Which of 9 films with (010) faces has a band gap of 2.1 eV, within 0.1 eV? To find out, we calculate the band gap of one candidate after another with r2SCAN in the unnamed code.

The table below gives the mean nearest-neighbour distance of the candidates, as obtained in earlier calculations.

| candidate | crystal structure | film | mean nearest-neighbour distance (Å) |
|---|---|---|---|
| TaVO5(010) | P2_1/m | 7.5 Å | 1.7594 |
| Na6ZnSn2(010) | C2/m | 8.2 Å | 2.9035 |
| HfTi2CN2(010) | Imm2 | 6.5 Å | 2.1115 |
| TaWMo2(010) | Cmm2 | 4.6 Å | 2.5718 |
| NbVO5(010) | Cm | 9.2 Å | 1.7345 |
| HfTa2NbC4(010) | C2/m | 4.8 Å | 2.1682 |
| AlGa2P2N(010) | – | 12 Å, N at the surface | 2.1363 |
| SrS3(010) | Aea2 | 8.1 Å | 2.2998 |
| AlGaInP3(010) | Imm2 | 7.9 Å | 2.3741 |

For films with (010) faces, previous results indicate that the band gap is mostly smaller where the mean nearest-neighbour distance is larger. This trend is used to choose candidates.

Starting with SrS3(010), we obtain a band gap of 1.8 eV. This is too low, so a crystal with a smaller mean nearest-neighbour distance is next: HfTa2NbC4(010), whose mean nearest-neighbour distance is 2.1682 Å. It gives 0.0 eV. This does not follow the rule of thumb: HfTa2NbC4(010) takes the result away from the target. Other factors besides the mean nearest-neighbour distance play a part, and the search goes on. Since the value is too low, the next candidate is NbVO5(010), with a smaller mean nearest-neighbour distance of 1.7345 Å. Its result is 2.1 eV. This is the crystal that was looked for, so the search ends here.